**Selection of crystals that contain aluminium by formation energy**

Among 8 crystals that contain aluminium, one is sought whose formation energy equals -2.889 eV/atom, to within 0.040 eV/atom. Candidates are calculated one after another with PBE, using CP2K 2026.2. The mean nearest-neighbour distances of the candidates are known from previous calculations and are given below.

| candidate | structure | mean nearest-neighbour distance (Å) |
|---|---|---|
| ScAlIn4N6 | Cm | 2.08 |
| ZrZnAl2N4 | Pm | 1.94 |
| AlIn3N4 | R3m | 2.08 |
| Al5CoPt | Cm | 2.55 |
| AlW2N3 | P-6m2 | 2.16 |
| AlAg2Ir2As | P4mm | 2.53 |
| ScAl3O6 | Cm | 1.91 |
| Al3Au | P6_3/mmc | 2.62 |

Among crystals that contain aluminium, previous calculations indicate that a larger mean nearest-neighbour distance generally accompanies a higher formation energy. The search is directed accordingly.

The search begins with AlAg2Ir2As, for which the calculation gives -0.141 eV/atom. As the result is too high, ScAl3O6 is chosen next, its mean nearest-neighbour distance of 1.91 Å being smaller. It produces -2.880 eV/atom. This crystal is therefore the one sought, and the search concludes.